The goal is the biaxial strain in the (001) plane that brings the volume per atom of Ti3CoRuMo (P4mm) to 14.371 Å³, with a tolerance of 0.020 Å³. The runs use MACE-MPA-0 in MACE 0.3.16. The available runs cover -1, -0.5, 0, +0.5 and +1 % and no other settings.

The first run, at +0.5 %, gives 14.642 Å³. Because stretching a crystal usually gives it more volume, a result that is too high points to 0 % as the next setting. That run gives 14.549 Å³. From a linear estimate on the last two points, the target lies at about −0.96 %. The run at the nearest setting, −1 %, gives 14.370 Å³. The target of 14.371 Å³ is met within the tolerance, so no further run is needed.